### Searching crystals of space group Amm2 for a target effective hole mass

Which of 8 crystals of space group Amm2 has an effective hole mass of 0.88 mₑ, to within 0.04 mₑ? Calculations with PW91 in GPAW, one candidate at a time, answer this. For the structures, we used geometries relaxed with PBE.

The table below lists the minimum direct gap for each candidate, taken from earlier calculations.

```
candidate,minimum direct gap (eV)
Ag4SeS,0.732
Cu4SeS,0.415
GeSnO3,2.130
ZrGeO3,3.052
Na4SeS,1.357
KLaHf2O6,3.817
HfGeO3,3.055
Mg2Zn2SeS3,2.074
```

Previous results for crystals of space group Amm2 point to a trend: a larger minimum direct gap mostly comes with a larger effective hole mass. The search follows this trend.

A first calculation, for Mg2Zn2SeS3, yields an effective hole mass of 0.51 mₑ.

Too low, then, so we look for a larger minimum direct gap and pick HfGeO3 (3.055 eV). The result is 0.85 mₑ.

This crystal is the one sought, which ends the search after two runs.